The aim is to find the biaxial strain in the (0001) plane at which Se (P3_221) has a volume per atom of 26.16 Å³, to within 0.04 Å³. Calculations use PBE+D3 in Quantum ESPRESSO 7.5. Runs are possible only at -1, -0.5, 0, +0.5 and +1 %, so the answer is limited to these settings.

At 0 %, the first result is 25.93 Å³. The value so far is too low. Since stretching a crystal usually gives it more volume, the next run moves to +0.5 %. It gives 26.16 Å³. With this, the target is met and the search is complete.